At which pressure does the lattice parameter a of Si5GeN8 (I-4) come to 6.4686 Å, within 0.0050 Å? We answer this with PBEsol calculations in Quantum ESPRESSO 7.5. The available settings are limited to 0, 4, 8 and 12 GPa.

Starting at 0 GPa gives 6.5015 Å.

It is known that pressure usually shortens the lattice parameters. With the value too high, the next setting is 4 GPa, and it gives 6.4674 Å.

This is close enough to the target, and the search ends after two runs.